## Locating a prescribed band gap within crystals that contain bromine

Target: a band gap of 1.43 eV, within 0.10 eV. Candidates: 8 crystals that contain bromine. Method: r2SCAN+D3(BJ) in VASP, one candidate per run.

From earlier calculations, the formation energy is known for each candidate. The values are:

| candidate | formation energy (eV/atom) |
|---|---|
| CsPbBr3 (cubic perovskite) | -1.65 |
| Mg4I5Br3 (Cm) | -1.62 |
| HgBr (wurtzite) | -0.23 |
| HfBr4 (P2/c) | -1.82 |
| Nb2SeS3Br4 (Cm) | -1.12 |
| CsBr (CsCl type) | -2.20 |
| TeBr2 (rutile) | -0.32 |
| ZnCdBr2Cl2 (Cm) | -1.27 |

The search is guided by earlier results for crystals that contain bromine, in which a higher formation energy mostly came with a smaller band gap.

For CsPbBr3, the first candidate, the band gap is 1.96 eV. The value is too high. The candidate Mg4I5Br3 has a higher formation energy, -1.62 eV/atom, and its result is 4.32 eV. The result for Mg4I5Br3 runs against the expected trend. The formation energy does not fully determine the outcome. Further candidates follow. Since the value is above the target, the search moves to a higher formation energy. TeBr2, at -0.32 eV/atom, yields 1.01 eV. Since the value is below the target, the search moves to a lower formation energy. Nb2SeS3Br4, at -1.12 eV/atom, yields 1.42 eV. With this result inside the tolerance, the crystal is identified and the search is complete after four runs.